Among 10 crystals of space group Cmmm that contain oxygen, I look for one with a maximum zone-centre phonon frequency without LO shift of 897 cm⁻¹, within 20 cm⁻¹, calculating one candidate at a time with SevenNet-0+D3(BJ) in SevenNet. For each candidate, the mean atomic mass is already known. The table gives it.

```
candidate  mean atomic mass (u)
La2YTaO7                  59.97
Sr2I2O                    89.01
Sr2Cl2O                   52.43
La2ScTaO7                 55.97
GePbO4                    57.30
SiGeO4                    27.45
Sr2Br2O                   70.21
La2LuTaO7                 67.79
SrCaZr2O6                 40.61
Sr2OF2                    45.85
```

I let earlier results for crystals of space group Cmmm that contain oxygen guide the choice. In those, the maximum zone-centre phonon frequency without LO shift is mostly lower where the mean atomic mass is higher. I start with Sr2I2O, which gives 343 cm⁻¹. The value is too low. Next is SrCaZr2O6, with a lower mean atomic mass of 40.61 u, and it gives 762 cm⁻¹. That is too low, so I take a crystal with a lower mean atomic mass next: SiGeO4, whose mean atomic mass is 27.45 u. It gives 893 cm⁻¹. It falls within the tolerance, so this crystal is the one, found after three runs.